### A screen of crystals that contain tantalum by formation energy

Which of 11 crystals that contain tantalum has a formation energy of -3.2124 eV/atom, within 0.1000 eV/atom? The formation energy is calculated for one candidate at a time. The calculations use PBEsol in VASP.

We start from known values. Earlier calculations give the mean nearest-neighbour distance of all candidates, listed here.

| candidate | structure | mean nearest-neighbour distance (Å) |
|---|---|---|
| ZrHfTa2O8 | I-4 | 2.008 |
| Ta3VW2C6 | P-6 | 2.101 |
| LiTaO3 | P4/mbm | 2.051 |
| Ta3W3C5 | Cm | 2.142 |
| CaZrTa2O8 | C2 | 1.960 |
| Sr2TaAlTe6 | C2/m | 2.854 |
| TiTaMo2 | P2/m | 2.695 |
| SrTaP2I | Ima2 | 2.627 |
| Li2TaNbO6 | C2/c | 1.978 |
| TiTaW2Mo4 | R-3m | 2.712 |
| ScTaPb2O6 | Pmm2 | 2.080 |

Among crystals that contain tantalum, a larger mean nearest-neighbour distance mostly goes with a higher formation energy. Earlier results show this. We use it to pick the next candidate. The search begins with ZrHfTa2O8. The formation energy is -2.9903 eV/atom. The value is too high. The next crystal, CaZrTa2O8, has a smaller mean nearest-neighbour distance: 1.960 Å. It gives -3.1648 eV/atom. The search ends here. This crystal is the one sought.